### Search over biaxial strain in the (100) plane for a target volume per atom of ZrHfGe2O8 (I-4)

The aim is a volume per atom of 10.78 Å³ for ZrHfGe2O8 (I-4), within 0.02 Å³, and the biaxial strain in the (100) plane needed for it is determined by calculation (PBE, VASP). For this question, results can be obtained at 0, +1, +2 and +3 % only.

A first run was made at 0 %, giving 10.65 Å³. The result so far is too low. Given that stretching a crystal usually gives it more volume, the appropriate next setting is +2 %, and the value obtained with it is 10.92 Å³.

A linear estimate from the last two runs places the target near +1.0 %. The closest available setting is +1 %, where 10.78 Å³ was obtained. This meets the target of 10.78 Å³: at +1 %, 10.78 Å³ was obtained, after three runs in all.